For ZrHf2Si4SnO16 (Immm), which biaxial strain in the (001) plane gives a band gap of 4.037 eV, to within 0.010 eV? Calculations with HSE06@PBE, run in GPAW, will tell us. The geometries come from an earlier relaxation with PBE. The set of available settings is limited to -3.6, -2.4, -1.2 and 0 %.

The first calculation is made at -1.2 % and gives 4.119 eV. This is too high. With only one run it is not clear which way to go, so a second run is made at -3.6 %. It gives 4.308 eV. From a straight line through the two most recent points, the target lies near -0.2 %. At 0 %, the nearest available setting, the result is 4.031 eV. As this falls within the tolerance, we stop the search, having made three runs in total.